## Searching among crystals of four elements for a crystal with a chosen band gap

Which of 10 crystals of four elements has a band gap of 1.19 eV, to within 0.08 eV? The band gap is calculated for one candidate after another with LDA in Quantum ESPRESSO. All structures come from an earlier relaxation with PBEsol. Each candidate comes with a known mean atomic mass, listed here.

```
candidate           mean atomic mass (u)
Cs2NaFeF6 (Fm-3m)                  45.86
MgZn6HgS8 (P3m1)                   54.60
K2SrTa2O7 (I4/mmm)                 53.31
K2Mg2SbAs (Imma)                   53.91
Sr2VFeO6 (P4/mmm)                  37.80
Cr2CuTe2S2 (Cm)                    69.55
K2TaNbS6 (Pm)                      54.44
KLaZr2O6 (P4/mmm)                  45.64
Au2PdPbO4 (I-4m2)                  96.44
TaInN2O (C2/m)                     67.96
```

Guiding the choice is a rule from earlier results for crystals of four elements: as mean atomic mass rises, band gap mostly falls.

1. A first calculation on K2SrTa2O7 yields 2.02 eV.
2. Since the result is too high, TaInN2O is chosen next for its higher mean atomic mass of 67.96 u, and it gives 0.57 eV.
3. From the last two results, a straight line points to a mean atomic mass of about 61.70 u. Closest to that is MgZn6HgS8, with 54.60 u, which gives 0.96 eV.
4. Too low. Next is K2Mg2SbAs, whose mean atomic mass of 53.91 u is lower, with a result of 1.10 eV.

With four runs completed, the search comes to an end without finding the wanted crystal. Both the results and the rule behind the search point to a mean atomic mass between 53.31 u and 53.91 u. Among the candidates not yet computed, none has a value in that interval. The best result remains K2Mg2SbAs's, with 1.10 eV.